Using PW91 in SIESTA 5.4.2, we calculate the band gap of 13 crystals that contain sodium one after another until one reaches 0.869 eV within 0.200 eV. The table below lists the formation energy of each candidate from earlier calculations.

```
candidate          formation energy (eV/atom)
NaSn2 (I4/mmm)                          -0.12
Na5I2Cl3 (C2/m)                         -1.75
Na3LiI4 (P-43m)                         -1.43
Na2Mg2SeC (Pmm2)                        -0.12
Na4AgCl5 (Immm)                         -1.80
BaNaP (P-62m)                           -0.93
Na2Mg2GeSe (Pmm2)                       -0.44
Na2Mg2SiSe (Pmm2)                       -0.36
Na5LiF6 (P-3m1)                         -2.89
Na4Au2SeC (Amm2)                        -0.16
NaBiTe2 (R-3m)                          -0.58
NaNbO2 (R-3m)                           -2.16
Na3CuBr4 (P-43m)                        -1.44
```

Earlier results for crystals that contain sodium show that those with a higher formation energy mostly have a smaller band gap, and this trend guides the choice among the candidates. The first candidate, Na4Au2SeC, gives 0.000 eV. Being below the target, this points to a crystal with a lower formation energy, and Na2Mg2GeSe, at -0.44 eV/atom, yields 0.000 eV. The value falls short of the target, and we choose BaNaP, whose formation energy is lower at -0.93 eV/atom. It gives 0.891 eV. The result identifies this crystal as the one sought.